### Biaxial strain in the (10-10) plane needed for a chosen mean nearest-neighbour distance in Zn2GeSnO6 (R3)

This entry tracks a search for the biaxial strain in the (10-10) plane that brings the mean nearest-neighbour distance of Zn2GeSnO6 (R3) to 1.979 Å, within 0.002 Å, using PBE calculations in GPAW. Bear in mind that we can only look at -3, -1.5, 0, +1.5 and +3 %, since those are the settings for which runs can be done here.

The search begins at 0 %, which gives 1.967 Å. The value so far is too low. Since stretching a crystal usually moves its atoms apart, the next setting to try is +3 %, which gives 1.980 Å. This is within the tolerance of the target, so the search stops here after two runs. To hit 1.979 Å exactly, interpolation between the runs suggests a setting of about +2.77 %.